One at a time, 11 films that contain zinc are calculated with MACE-MPA-0+D3(BJ) in MACE 0.3.16 until one shows a surface energy of 0.455 J/m², within 0.050 J/m². For each candidate, earlier calculations give the mean nearest-neighbour distance shown in the table.

```json
[
  {"candidate": "Mg2ZnCdO4(11-20)", "crystal structure": "R3m", "film": "4.7 Å", "mean nearest-neighbour distance (Å)": 1.97},
  {"candidate": "Mg2ZnCd2S5(100)", "crystal structure": "Imm2", "film": "6.0 Å", "mean nearest-neighbour distance (Å)": 2.41},
  {"candidate": "ZnCd3O4(010)", "crystal structure": "C2/m", "film": "4.9 Å", "mean nearest-neighbour distance (Å)": 2.06},
  {"candidate": "MgZnPI(11-20)", "crystal structure": "P3m1", "film": "4.3 Å", "mean nearest-neighbour distance (Å)": 2.38},
  {"candidate": "MgZn4O5(110)", "crystal structure": "I4/mmm", "film": "8.5 Å", "mean nearest-neighbour distance (Å)": 2.13},
  {"candidate": "ZrZnO3(11-20)", "crystal structure": "R3c", "film": "5.3 Å", "mean nearest-neighbour distance (Å)": 1.97},
  {"candidate": "Mg5ZnO6(010)", "crystal structure": "Cmmm", "film": "6.3 Å", "mean nearest-neighbour distance (Å)": 2.11},
  {"candidate": "Mg2Zn3O5(100)", "crystal structure": "C2/m", "film": "6.8 Å", "mean nearest-neighbour distance (Å)": 2.03},
  {"candidate": "ZnSe2(110)", "crystal structure": "Pa-3", "film": "4.4 Å", "mean nearest-neighbour distance (Å)": 2.43},
  {"candidate": "ZnO(11-20)", "crystal structure": "wurtzite", "film": "9.9 Å", "mean nearest-neighbour distance (Å)": 1.95},
  {"candidate": "MgZnO2(010)", "crystal structure": "C2/m", "film": "4.5 Å", "mean nearest-neighbour distance (Å)": 2.06}
]
```

For films that contain zinc, earlier results indicate that the surface energy is mostly lower where the mean nearest-neighbour distance is larger. The search uses this as a guide. The first candidate is Mg2ZnCdO4(11-20), and its surface energy comes out as 1.800 J/m². Too high a result calls for a larger mean nearest-neighbour distance, and ZnSe2(110), with 2.43 Å, gives 0.481 J/m². With 0.481 J/m², ZnSe2(110) meets the target, after two runs.